This search looked for a crystal among 10 crystals of space group R3m whose effective electron mass was 0.226 mₑ to within 0.020 mₑ. Each candidate was calculated separately with r2SCAN in VASP.

The following values of minimum direct gap, one per candidate, came from earlier calculations.

```
candidate,minimum direct gap (eV)
ZnCd4Te5,1.1
B2SbP,1.7
ScInS2,1.8
Cs3RbLi2In2Br12,2.8
Y2Sc2GaN5,1.6
GaBN2,3.8
ZnS,2.7
NaAsNF,2.4
Zn2Cd3Te5,1.2
Sc2AlGa2N5,2.6
```

Among crystals of space group R3m, a larger minimum direct gap had mostly gone with a larger effective electron mass in earlier results, and the choice was guided by this.

For the first candidate, Sc2AlGa2N5, the calculated effective electron mass was 0.522 mₑ.

The value was too high. The search moved to a smaller minimum direct gap with ZnCd4Te5 (1.1 eV), which gave 0.096 mₑ.

The last two results, joined by a straight line, suggested a minimum direct gap of about 1.6 eV. The next run was therefore for Y2Sc2GaN5, at 1.6 eV, and gave 0.325 mₑ.

A straight line through the last two results gave about 1.4 eV for the minimum direct gap at the target. The candidate left closest to this was Zn2Cd3Te5, at 1.2 eV, and it gave 0.097 mₑ.

The search ended without a match. Based on the results so far and the rule that guided the search, the wanted crystal was expected to have a minimum direct gap between 1.2 eV and 1.6 eV, but none of the untried candidates fell in that range. The closest result was that of Y2Sc2GaN5, at 0.325 mₑ.